### Selection among crystals of space group C2 by minimum optical phonon frequency

The search covers 8 crystals of space group C2. Target: a minimum optical phonon frequency of 58 cm⁻¹, tolerance 2 cm⁻¹. Each candidate is calculated separately with PET-OMAD-S+D3(BJ) in UPET 0.3.1.

For guidance, the already known mean atomic mass of the candidates is tabulated below.

```
candidate    mean atomic mass (u)
In2Cu2SeS3                   66.5
Al2Cu2SeS3                   44.5
Al3InSb2As2                  73.6
Al3InAs2N2                   46.7
Zr3Si3N8                     33.6
Hf3Si3N8                     52.3
Ga2Cu2SeS3                   55.2
Zn2Cd2Te3Se                 102.2
```

Guide for crystals of space group C2: a higher mean atomic mass mostly means a lower minimum optical phonon frequency, according to earlier results.

Starting with Al3InSb2As2, the calculated minimum optical phonon frequency is 54 cm⁻¹. The result is below the target, so the next candidate has a lower mean atomic mass: In2Cu2SeS3, at 66.5 u. It gives 58 cm⁻¹. With 58 cm⁻¹, In2Cu2SeS3 meets the target of 58 cm⁻¹.